The task is to identify which of 11 crystals of space group Amm2 reaches a minimum direct gap of 1.1 eV within 0.1 eV. Calculations with PBEsol in VASP 6.6.1 treat one candidate at a time.

Earlier calculations provide the volume per atom for all candidates. These values are collected below.

```
candidate     volume per atom (Å³)
Al3InAs4                    24.140
VPb2AsO6                    15.373
BaSiO3                      13.151
K3TaNb2O9                   12.769
Mg2Pb4TeSe4S                26.698
Ga4AsP3                     20.691
ZrHf2TiO8                   10.623
GaAl3As4                    22.871
AlGa2InP4                   21.450
NaLaSn2O6                   13.223
Li2NbBiO6                   14.867
```

Within crystals of space group Amm2, earlier results link a larger volume per atom to a smaller value of minimum direct gap in most cases. The candidates are chosen accordingly. First, NaLaSn2O6 is calculated, giving a minimum direct gap of 2.2 eV. The result lies above the target. The search therefore moves to Ga4AsP3, whose volume per atom is larger at 20.691 Å³, and obtains 1.3 eV. A straight line through the last two results places the target at a volume per atom of about 22.351 Å³. Of the remaining candidates, GaAl3As4 comes closest with 22.871 Å³, and it gives 1.1 eV. This crystal matches the target 1.1 eV, so the search stops here after three runs.